# Share of P replaced by As and the Debye temperature of In4SbP3 (P-43m)

We seek the share of P replaced by As for which the calculated Debye temperature of In4SbP3 (P-43m) equals 225 K within 2 K. All runs use PBEsol in VASP 6.6.1. Runs can be carried out at 0, 33.3, 66.7 and 100 %, and at no other setting.

The search starts at 33.3 %. The result there is 241 K. The value is above the target. Since a single point gives no direction, a second run follows at 100 %. It gives 220 K.

The target is bracketed by the runs at 33.3 % and 100 %. At 66.7 %, in between, the result is 231 K. Results for the neighbouring settings 66.7 % and 100 % enclose the target of 225 K, but no available setting lies within the tolerance. The best result is that of 100 %: 220 K. A linear estimate places the target at about 85 %.

In order of execution, the runs described above are as follows.

| share replaced (%) | elastic Debye temperature (K) |
|---|---|
| 33.3 | 241 |
| 100 | 220 |
| 66.7 | 231 |